## Biaxial strain in the (0001) plane and the volume per atom of Ti3GeC2 (P6_3/mmc)

This search looked for the biaxial strain in the (0001) plane that brought the volume per atom of Ti3GeC2 (P6_3/mmc) to 12.8 Å³, within 0.1 Å³, using PBE calculations in VASP. Only -2.4, -1.2, 0, +1.2 and +2.4 % were available as settings for the runs.

The first run, at −2.4 %, gave 12.0 Å³. At this point the result was too low. It is known that stretching a crystal usually gives it more volume, so the search moved to 0 %. This gave 12.4 Å³. The straight line through the two latest points met the target at about +2.4 %. At +2.4 %, the nearest available setting, the result was 12.8 Å³. Since this lay within the tolerance, the search was complete.